We determine the share of S replaced by Se for which the lattice parameter c of AgCSN (Pnnm) comes to 4.4611 Å, within 0.0030 Å, by a sequence of calculations with MACE-MPA-0 in MACE 0.3.16. At settings other than 0, 6.25, 12.5 and 25 %, no runs could be done.

At 0 %, the first calculation yields 4.4083 Å.

At the outermost setting the first result falls short of the target. The remaining candidates all lie on one side of it, so 12.5 % follows, with the result 4.4381 Å.

A straight line fitted through the two latest points meets the target near 22.1 %. The closest setting available, 25 %, yields 4.4602 Å.

This result is close enough to the target of 4.4611 Å, so the search stops here, after three runs in total.

For reference, the complete sequence of runs is given below.

| share replaced (%) | c (Å) |
|---|---|
| 0 | 4.4083 |
| 12.5 | 4.4381 |
| 25 | 4.4602 |